Which shear strain between [110] and [001] brings the mean nearest-neighbour distance of CsPbBr3 (cubic perovskite) to 3.214 Å, give or take 0.001 Å? The answer comes from CHGNet 0.3.0+D3(BJ) calculations in the chgnet package. At present, the runs are limited to 0, +1.5, +3 and +4.5 %.

A first calculation at 0 % yields 3.223 Å. A first run at the edge of the range gave a value that was too high. Because settings remain on one side only, +3 % is tried next. It gives 3.214 Å. That result is close enough to 3.214 Å, and the search stops after two runs.